# Finding the pressure that gives Nb3Sb2 (R-3m) the lattice parameter a we want

Our goal here is a lattice parameter a of 5.7758 Å for Nb3Sb2 (R-3m), within 0.0020 Å. We vary the pressure and calculate each setting with PBEsol in VASP. Here the calculations cover 0, 1, 2 and 4 GPa and no other settings.

Our first try is at 0 GPa, and it comes out at 5.7946 Å. Right now we are too high. Here the physics helps: pressure usually shortens the lattice parameters. That points us to 2 GPa, which gives 5.7708 Å. The results at 0 GPa and 2 GPa lie on either side of the target, so we pick 1 GPa in between and get 5.7827 Å. Here the search runs out of settings. 5.7758 Å sits between what 1 GPa and 2 GPa give, and those two are neighbours, but each falls outside the tolerance. The best we have is 2 GPa at 5.7708 Å. A straight line between their results crosses 5.7758 Å near 1.6 GPa.